### Screening crystals that contain zirconium for a chosen formation energy

Among 14 crystals that contain zirconium, we look for one whose formation energy equals -0.7639 eV/atom to within 0.1000 eV/atom. The formation energy is calculated with r2SCAN in the unnamed plane-wave code, one candidate after another.

From earlier calculations we already know the mean nearest-neighbour distance of each candidate, as listed in the following table.

```
candidate	structure	mean nearest-neighbour distance (Å)
Zr4SeS7	R3m	2.58
ZrHf3Si8	Cm	2.56
ZrMoN2	P312	2.22
Sr3Zr2O7	I4/mmm	2.20
Zr2TiO6	Immm	2.12
Zr4WSi5	R-3m	2.64
ZrZnO3	R-3	2.04
ZrHf3Mo2N6	R3	2.24
MgZr2Ti	P4/mmm	3.01
ZrTaNbRu3	P4mm	2.72
Zr3C2	R-3m	2.29
ZrTa5C6	P-3m1	2.24
Zr2C	Fd-3m	2.29
Ba4Zr2HfPbO12	I4/mmm	2.27
```

Earlier results for crystals that contain zirconium show that those with a larger mean nearest-neighbour distance mostly have a higher formation energy, and this guides our choice among the candidates. We start with ZrHf3Si8, whose formation energy comes out as -0.5882 eV/atom. Since the result is too high, Zr2C comes next. Its mean nearest-neighbour distance of 2.29 Å is smaller. The calculation gives -0.7887 eV/atom. The result lies close enough to the target of -0.7639 eV/atom, and this crystal is therefore the one sought.